Which of the crystals of three elements has the wanted heat capacity at 300 K

There are 11 crystals of three elements to choose from. The aim is a heat capacity at 300 K of 18.62 J/(K·mol of atoms), within 0.20 J/(K·mol of atoms). Candidates are calculated one after the other with PET-OMAD-S in UPET.

The table below gives the volume per atom of each candidate, taken from earlier calculations.

| candidate | structure | volume per atom (Å³) |
|---|---|---|
| HfInAg2 | Heusler | 18.56 |
| CoSbS | P2_13 | 15.92 |
| TaCo2Ru | P4/mmm | 12.53 |
| ZrHf3C4 | Pm-3m | 12.37 |
| Li2PdSb | F-43m | 15.59 |
| ScInN2 | I-42d | 14.83 |
| NaCaP | P-62m | 22.18 |
| TiNbRu2 | Heusler | 14.84 |
| ZrCO4 | I4_1/amd | 9.30 |
| GaAlSb2 | I-42d | 28.82 |
| TaNbAl6 | Cmmm | 15.61 |

We draw on earlier results for crystals of three elements. In these, a larger volume per atom usually comes with a higher heat capacity at 300 K. The search is guided accordingly. The first candidate is TaCo2Ru. Its heat capacity at 300 K comes out as 23.39 J/(K·mol of atoms). The result lies above the target. We therefore turn to a crystal with a smaller volume per atom: ZrCO4, at 9.30 Å³. Its value is 15.03 J/(K·mol of atoms). On a linear estimate, the target corresponds to a volume per atom of about 10.69 Å³. The nearest remaining candidate is ZrHf3C4, with a volume per atom of 12.37 Å³. It yields 19.31 J/(K·mol of atoms). The search ends here without a match. The results so far, together with the rule that guided the search, place the wanted crystal at a volume per atom between 9.30 Å³ and 12.37 Å³. None of the untried candidates lies in that range. The closest result was that of ZrHf3C4, at 19.31 J/(K·mol of atoms).